Selecting among crystals that contain arsenic by volume per atom

Out of 15 crystals that contain arsenic, one with a volume per atom of 17.2 Å³ is wanted, within 0.6 Å³. The volume per atom of each candidate is calculated separately, with LDA in CP2K. The following table gives the mean atomic mass of every candidate. These values are known beforehand.

```
candidate              mean atomic mass (u)
Al3AsP2 (Cm)                          36.30
Sb5AsTe3Se3 (P3m1)                   108.62
AsTeI (P3m1)                         109.81
Al3GaSb2AsP (Pm)                      62.51
AlB3As2P2 (Fmm2)                      33.90
ZnAlGaSiAs4 (I-4)                     61.23
VAsCl (P3m1)                          53.77
GaInAsP (Pm)                          72.61
AgAsSe2 (R-3m)                        85.18
ScIn2AsP2 (P-6m2)                     68.58
Co2Ni2AsP3 (Pmm2)                     50.39
InB3As2N2 (P3m1)                      40.64
AlGaSbAs (I2_12_12_1)                 73.35
As2Te2S (C2/m)                        87.42
AlIn2AsP2 (P3m1)                      65.58
```

Earlier results for crystals that contain arsenic show that those with a higher mean atomic mass mostly have a larger volume per atom. This guides the choice of candidates.

Starting with AgAsSe2, the calculated volume per atom is 20.1 Å³.

Since the value is too high, the next choice is AlGaSbAs, with a lower mean atomic mass of 73.35 u. The result is 25.0 Å³.

Contrary to the rule of thumb, AlGaSbAs moved the result further from the target. This shows that the mean atomic mass is not all that matters. We continue. Since the value is too high, the next choice is InB3As2N2, with a lower mean atomic mass of 40.64 u. The result is 12.0 Å³.

A linear estimate puts the target at a mean atomic mass of about 53.72 u. Of the remaining crystals, VAsCl comes closest with 53.77 u, and its calculation gives 17.4 Å³.

This is the crystal the search was looking for.